# Which crystal fits? A target maximum zone-centre phonon frequency without LO shift among crystals of the NiAs type

There are 8 crystals of the NiAs type to choose from. We look for one with a maximum zone-centre phonon frequency without LO shift of 242 cm⁻¹, within 8 cm⁻¹. The maximum zone-centre phonon frequency without LO shift is calculated with HSE06 in the unnamed code, one candidate at a time.

The mean nearest-neighbour distance of each candidate was calculated earlier. The next table gives these values.

| candidate | mean nearest-neighbour distance (Å) |
|---|---|
| RhSn | 2.665 |
| CoSn | 2.552 |
| NbS | 2.506 |
| PtSn | 2.740 |
| TiGe | 2.610 |
| AuPb | 2.901 |
| VS | 2.358 |
| NbSe | 2.622 |

Earlier data on crystals of the NiAs type help here. In these, the maximum zone-centre phonon frequency without LO shift is mostly lower where the mean nearest-neighbour distance is larger. This tells us which candidate to try.

We start with PtSn. The result is 192 cm⁻¹.

We are below the target. Next is RhSn, with a smaller mean nearest-neighbour distance of 2.665 Å. Its result is 213 cm⁻¹.

The last two results give a linear estimate. The target should lie at a mean nearest-neighbour distance of about 2.561 Å. Among those left, CoSn is closest at 2.552 Å. It yields 241 cm⁻¹.

The result is close enough to the target. This crystal is the answer.